We search for the biaxial strain in the (100) plane at which the density of SnO2 (rutile) reaches 6.78 g/cm³ within 0.01 g/cm³, using rigid-ion Morse calculations in LAMMPS 22 Jul 2025. The available settings are limited to 0, +1, +2 and +3 %.

We start at 0 % and obtain 6.97 g/cm³.

So far the result is too high. From physics, stretching a crystal usually lowers its density. This points to +2 %, and the run gives 6.84 g/cm³.

From a straight line through the two most recent runs, the target lies at roughly +2.9 %. At +3 %, the closest available setting, we find 6.78 g/cm³.

The search therefore ends after three runs, since the result falls within the tolerance.

The following table collects every run from this section, in the order of execution.

```
strain (%),density (g/cm³)
0,6.97
2,6.84
3,6.78
```